Search among crystals that contain barium for a prescribed elastic constant C11

The search covers 9 crystals that contain barium, with the aim of finding an elastic constant C11 of 239.64 GPa (tolerance 7.00 GPa). Candidates were calculated one after another with PET-MAD-S 1.6 in UPET 0.3.1. The table below lists the volume per atom of each candidate as known from earlier calculations.

```
candidate         structure  volume per atom (Å³)
BaNaGa3P4             P-43m                 26.02
BaBi2                P6/mmm                 40.11
BaAgBi             P6_3/mmc                 33.36
Ba3NiO4              I4/mmm                 17.29
BaNaF3     cubic perovskite                 14.84
Ba2MgF6               P-3m1                 16.54
Ba2CaMoO6             Fm-3m                 14.73
Ba2TiMoO6            P4/mmm                 12.96
BaSr4Al9               R-3m                 25.68
```

Within crystals that contain barium, earlier results link a larger volume per atom to a lower elastic constant C11 in most cases. The candidates were chosen on this basis.

The search starts with BaNaGa3P4, which gives 63.07 GPa. Too low. Moving to a smaller volume per atom, the next candidate is Ba2TiMoO6 (12.96 Å³), which yields 311.53 GPa. Connecting the last two results by a straight line gives a volume per atom of about 16.74 Å³ for the target. The next candidate, Ba2MgF6 (16.54 Å³), gives 66.57 GPa. A straight line through the last two points reaches the target at a volume per atom of about 14.01 Å³. Among the candidates not yet calculated, Ba2CaMoO6 (14.73 Å³) is closest and yields 238.96 GPa. With 238.96 GPa, Ba2CaMoO6 satisfies the target of 239.64 GPa. In total, four runs were made.